The question is which share of Sb replaced by Nb brings the density of Sb2O5 (Cmcm) to 4.61 g/cm³, within 0.06 g/cm³. Calculations with SevenNet-0 in SevenNet answer it. The set of possible settings is limited to 0, 25, 50 and 75 %.

The search starts at 0 %. The result is 5.37 g/cm³. The first setting lay at the edge of the range. The resulting value was too high. The search could only continue in one direction. It continued with 50 %. The value there is 4.77 g/cm³. Fitting a straight line to the last two points puts the target at about 63 %. The run at 75 %, the nearest option, gives 4.48 g/cm³. The search finds no suitable setting. 50 % and 75 % are adjacent, and 4.61 g/cm³ lies between their results. Both miss the tolerance. The best of the two is 75 %, at 4.48 g/cm³. A linear estimate places the target at about 64 %.